At which biaxial strain in the (0001) plane does the volume per atom of CoIr2 (CdI2 type) reach 13.39 Å³, within 0.03 Å³? We answer this with PBEsol calculations in GPAW. The settings available for the runs are 0, +1, +2 and +3 %, and no others.

The first run, at 0 %, gives 13.01 Å³. The current value is too low. From physics, stretching a crystal usually gives it more volume. That points us to +2 %, and the run gives 13.40 Å³. That is within the tolerance, and the search ends after two runs.